**Films with (11-20) faces screened for ionisation energy**

The task is to find which of 14 films with (11-20) faces has an ionisation energy of 6.27 eV, within 0.10 eV. The ionisation energy is calculated for one candidate at a time with HSE06@PBE in GPAW 26.7.0. Structures were taken from a prior relaxation with PBE. Values of band gap for each candidate, from earlier calculations, are listed below.

```
candidate        crystal structure                   film  band gap (eV)
Zn2TeSe(11-20)                P3m1                  6.3 Å          2.842
K3BrCl2(11-20)               P-6m2                  6.7 Å          5.065
GaP(11-20)                       –  8 Å, P at the surface          2.435
K2NaCl3(11-20)               P-3m1                  6.5 Å          5.366
Cd5SeS4(11-20)                 R3m                  8.5 Å          2.389
CdPbTeS(11-20)                 R3m                  8.5 Å          2.409
CsSbF6(11-20)                  R-3                 12.2 Å          7.396
ZnGeO3(11-20)                  R3c                 10.2 Å          2.664
MgZnTe2(11-20)                P3m1                  4.5 Å          3.515
Cd4SeS3(11-20)                P3m1                 10.6 Å          2.336
CdMoSnO6(11-20)               P312                  5.3 Å          4.144
GaBP2(11-20)                  P3m1                  7.1 Å          1.660
Al2TeC(11-20)                  R3m                  7.3 Å          1.577
Cd3Te2Se(11-20)               P3m1                  9.2 Å          1.944
```

Earlier results for films with (11-20) faces show that those with a larger band gap mostly have a higher ionisation energy. This guides the choice of candidates.

K2NaCl3(11-20) is calculated first and gives 6.80 eV. The result exceeds the target. The next candidate has a smaller band gap: K3BrCl2(11-20) (5.065 eV), which gives 6.52 eV. Too high. Moving to a smaller band gap, the next run is MgZnTe2(11-20) (band gap 3.515 eV), with a result of 6.33 eV. With this result the target of 6.27 eV is met. This is the crystal sought.